Among 10 crystals of space group Cm, a crystal with a volume per atom of 31.07 Å³ within 0.70 Å³ is sought. The volume per atom is calculated for one candidate at a time, with WC in SIESTA.

The mean atomic mass is already known for each candidate and is listed below.

\begin{tabular}{lr}
\hline
candidate & mean atomic mass (u) \\
\hline
Ta2O5 & 63 \\
Sc2Ge2Te3S2 & 76 \\
GaCd2CuTe4 & 109 \\
Mg3Cd3Se2S4 & 58 \\
NiPd2Sb4 & 108 \\
TaNbP2 & 84 \\
GeSn4Pb7 & 166 \\
ZrHfTi4N6 & 45 \\
Ga5InSb3As3 & 88 \\
Al4In2As3P3 & 55 \\
\hline
\end{tabular}

Among crystals of space group Cm, a higher mean atomic mass has mostly gone with a larger volume per atom in earlier results. The choice of candidate is guided by this.

A value of 23.63 Å³ is calculated for the first candidate, Al4In2As3P3. As the last value lies below the target, Ga5InSb3As3, with a higher mean atomic mass of 88 u, follows. It yields 26.99 Å³. With the result too low, NiPd2Sb4 is calculated next, as its mean atomic mass of 108 u is higher. The value obtained is 20.72 Å³. For NiPd2Sb4, the result departs from the target, against the expected tendency. This shows that more than the mean atomic mass is involved. The search proceeds. A higher mean atomic mass is sought because the last value is too low. The candidate GeSn4Pb7 (166 u) is taken and gives 38.20 Å³. With the result too high, GaCd2CuTe4 is calculated next, as its mean atomic mass of 109 u is lower. The value obtained is 31.13 Å³. The crystal sought is thereby found, and no further candidates are examined.